Pressure needed to reach a target lattice parameter a for AlNi3 (Cu3Au type)

At which pressure does the lattice parameter a of AlNi3 (Cu3Au type) reach 3.496 Å, within 0.004 Å? Calculations with PBEsol in Quantum ESPRESSO answer this. At settings other than 0, 4, 8, 12 and 16 GPa, no runs can be done.

Starting at 12 GPa yields 3.458 Å. The value so far is too low. Since pressure usually shortens the lattice parameters, the next run moves to 8 GPa, which gives 3.476 Å.

By a linear estimate, the target lies at about 3.6 GPa. Running at the nearest setting, 4 GPa, yields 3.496 Å. The target of 3.496 Å is met within the tolerance, and the search is complete after three runs.